The question here is which of 14 crystals of 5 elements has a band gap of 2.11 eV, within 0.10 eV. The band gap is calculated one candidate at a time with PBE in GPAW. Before these calculations, the crystal structures were relaxed with PBEsol, which is another method.

Before the search starts, the mean atomic mass of each candidate is known. The values are given below.

| candidate | structure | mean atomic mass (u) |
|---|---|---|
| Al2Ga4SbAs4P | C2 | 65.44 |
| ZrHfTiPb3O9 | P3m1 | 72.21 |
| MgAlGa3CdO8 | R3m | 35.78 |
| Sc2TaNbGe4O16 | C2 | 37.93 |
| Mg6ScAl2GaO12 | Pm | 23.02 |
| HfTiSnPbO6 | F-43m | 64.83 |
| Ga3In3Sb3AsP2 | Pm | 87.98 |
| LaYCo4Au4As4 | Pm | 110.79 |
| TiNbAl3PtRu4 | Amm2 | 82.11 |
| ScZr3HfAlN2 | P3m1 | 69.01 |
| Ba2SrTi4PbO12 | I4/mmm | 47.65 |
| Li16TaNbP8O | R3 | 24.03 |
| NiPd2PtSi3Ge | Pm | 77.94 |
| Cd3Hg3Te3Se2S | Cm | 125.98 |

Among crystals of 5 elements, the band gap has mostly been found to decrease as the mean atomic mass becomes higher in earlier results, so this helped decide which candidate to try next. Starting with ScZr3HfAlN2, the band gap comes out as 0.00 eV. The value is too low. The next choice is therefore Mg6ScAl2GaO12, which has a lower mean atomic mass of 23.02 u, and its result is 3.29 eV. A straight line through the two latest results points to a mean atomic mass near 39.51 u. The remaining candidate closest to this is Sc2TaNbGe4O16 (37.93 u). The calculation yields 3.00 eV. This is too high, so the next candidate has a higher mean atomic mass: HfTiSnPbO6, with 64.83 u. It gives 2.10 eV. This matches the target of 2.11 eV within the tolerance, so the search among the crystals ends here.